The strain along [111] under uniaxial stress at which BP (zinc blende) reaches a target volume per atom

We look for the strain along [111] under uniaxial stress at which the volume per atom of BP (zinc blende) reaches 11.461 Å³ within 0.007 Å³, and answer this with PBEsol calculations in VASP. Calculations are possible at -1.5, -1, -0.5 and 0 % and at no intermediate or further settings.

Our first run uses 0 % and returns 11.551 Å³. So far the result is too high, and stretching a crystal usually gives it more volume. The search therefore continues with -0.5 % and obtains 11.505 Å³. From a linear estimate through the last two runs, the target lies at about -0.98 %. The closest setting we can use is -1 %, which gives 11.458 Å³. The result meets the target within the tolerance, and the search stops after three runs.